Suppose a density of 4.29 g/cm³ is required, within 0.20 g/cm³. Which of 10 crystals of space group I422 provides it? We calculate candidates one at a time, using UPET 0.3.1 with PET-OMAD-S.

We start from the mean atomic mass, which is known for all candidates:

```json
[
  {"candidate": "GaIn3Se4", "mean atomic mass (u)": 91.3},
  {"candidate": "Al4CuRu", "mean atomic mass (u)": 45.4},
  {"candidate": "ZnAl4Cu", "mean atomic mass (u)": 39.5},
  {"candidate": "AuRhPb4", "mean atomic mass (u)": 188.1},
  {"candidate": "In4CuAg", "mean atomic mass (u)": 105.1},
  {"candidate": "SrCaO4", "mean atomic mass (u)": 31.9},
  {"candidate": "Na4MgAu", "mean atomic mass (u)": 52.2},
  {"candidate": "ZnAl4Pd", "mean atomic mass (u)": 46.6},
  {"candidate": "Na4MgCu", "mean atomic mass (u)": 30.0},
  {"candidate": "Al4CuRh", "mean atomic mass (u)": 45.7}
]
```

Earlier results for crystals of space group I422 show that those with a higher mean atomic mass mostly have a higher density. This guides the choice of the next candidate. Starting with In4CuAg, the calculation gives a density of 8.52 g/cm³. To bring the value down, ZnAl4Cu is calculated (mean atomic mass 39.5 u, lower): 4.31 g/cm³. Here we have found the crystal in question, and no further run is needed.